At which strain along [100] under uniaxial stress does the uniaxial stress of SrZn2Ge2 (I4/mmm) come to -0.51 GPa, within 0.10 GPa? Calculations with SevenNet-l3i5, carried out in SevenNet 0.13.0, are used to answer this. A run may be performed at each of the settings -2, -1, +1 and +2 %, but at no other setting.

The search begins at +1 %, where the result is 0.46 GPa. With the value too high, the choice of the next setting follows from physics: more stretching needs more tensile stress. The run at -2 % gives -1.00 GPa.

Taking the last two runs and assuming a straight line, the target is expected near -1.0 %. The nearest possible setting is -1 %, and it gives -0.48 GPa. This is within the tolerance, and the search ends here.